Choice of pressure for a target elastic constant C11 of GaSb (zinc blende)

We search for the pressure that brings the elastic constant C11 of GaSb (zinc blende) to 86.73 GPa, within 1.00 GPa, using PBEsol calculations in VASP 6.6.1. Only the settings 0, 1, 2, 3 and 4 GPa are accessible to the calculations.

At 0 GPa, the first run yields 81.11 GPa. With the value of the first run too low at the extreme setting, the search can proceed in one direction only. It continues with 1 GPa, giving 87.00 GPa. This lies within the tolerance, and the search is complete. Exactly 86.73 GPa corresponds, by interpolation, to about 0.95 GPa.